The task is to find the strain along [001] under uniaxial stress at which Si2GeO6 (C2) has a volume per atom of 13.644 Å³, within 0.020 Å³. The runs use rigid-ion Morse in LAMMPS. At settings other than -1.6, -0.8, 0, +0.8 and +1.6 %, no runs are possible.

Run one is made at 0 % and gives 13.737 Å³. So far the result is too high, and stretching a crystal usually gives it more volume. This points to -1.6 % as the next setting. It gives 13.569 Å³.

From the last two runs, a linear estimate gives about -0.89 %. Of the settings available, -0.8 % is nearest: 13.655 Å³. The search therefore ends here, after three runs, with a result close enough to 13.644 Å³.